We look for an effective electron mass of 0.089 mₑ, within 0.020 mₑ, among 10 crystals that contain tin. Each candidate is calculated in turn with rev-vdW-DF2 in VASP.

The table below collects the band gap for every candidate, as found in earlier calculations.

```
candidate            band gap (eV)
Sn8Te5S3 (Cm)                0.513
TaSn2BiO6 (Pmm2)             1.592
SnO2 (CdI2 type)             1.667
Ge7SnTe2Se5S (Pm)            0.510
SnPbO2 (P4mm)                0.740
SnS (Cmcm)                   0.327
AlSnTe3 (P-31m)              0.324
Hf2SnS6 (C2/m)               0.587
SnPbO2 (P4/nmm)              0.685
Sn2SbS2Br3 (Cmc2_1)          0.817
```

Earlier results for crystals that contain tin show that those with a larger band gap mostly have a larger effective electron mass. This guides the choice of the next candidate. Candidate 1 is SnPbO2 (P4mm). The calculation gives 0.287 mₑ. Above the target. Next is AlSnTe3, with a band gap of 0.324 eV, which is smaller. The calculation gives 0.077 mₑ. The result is within the tolerance. This is the crystal we were searching for.